Setting strain along [0001] under uniaxial stress so that Ce2HfO6 (P-3m1) has the wanted mean nearest-neighbour distance

Which strain along [0001] under uniaxial stress gives Ce2HfO6 (P-3m1) a mean nearest-neighbour distance of 2.2043 Å, within 0.0010 Å? Each run is an LDA calculation in VASP 6.6.1. Runs are limited to -3, -2, -1 and 0 %.

At 0 % the calculation gives 2.2146 Å. Current value: too high. It is known that stretching a crystal usually moves its atoms apart. This points to −1 % as the next setting, and it gives 2.2120 Å.

Still short of the target. Going further, to −2 %, gives 2.2067 Å. Continuing in the same direction to −3 % gives 2.2016 Å. Neither −3 % nor −2 % gives a result within the tolerance, although the target of 2.2043 Å lies between them and no setting lies between the two. The nearer result comes from −2 %: 2.2067 Å. Interpolating linearly gives roughly −2.5 % for the setting that would hit the target.